## Worked example: the biaxial strain in the (100) plane at which ZnWO4 (P2/c) reaches a given volume per atom

For ZnWO4 (P2/c) we seek the biaxial strain in the (100) plane that brings its volume per atom to 11.220 Å³, allowing a tolerance of 0.020 Å³. The calculations are run with PET-OMat-S+D3(BJ) in UPET. We are restricted to the settings -2, -1, 0, +1 and +2 %, since runs are possible at these and at no others.

The opening run is made at 0 %, and it returns 11.331 Å³. As the current value is too high and stretching a crystal usually gives it more volume, the search moves to -1 %. This gives 11.223 Å³. We are within the tolerance, so the search is complete.